Tuning the uniaxial stress of CdHgS2 (P3m1) through the strain along [11-20] under uniaxial stress

The task was to set the strain along [11-20] under uniaxial stress so that CdHgS2 (P3m1) had a uniaxial stress of -0.82 GPa, within 0.20 GPa. Calculations with Stillinger-Weber in LAMMPS 22 Jul 2025 answered it. We could run the calculations at -2, -1, +1 and +2 % and at no other settings.

At +2 %, the first run gave 1.68 GPa. We had a value that was too high. The physics was clear: more stretching needs more tensile stress. So -1 % came next. Its result was -0.89 GPa. That met the tolerance. The search was over after two runs. By interpolation, exactly -0.82 GPa corresponded to about -0.92 %.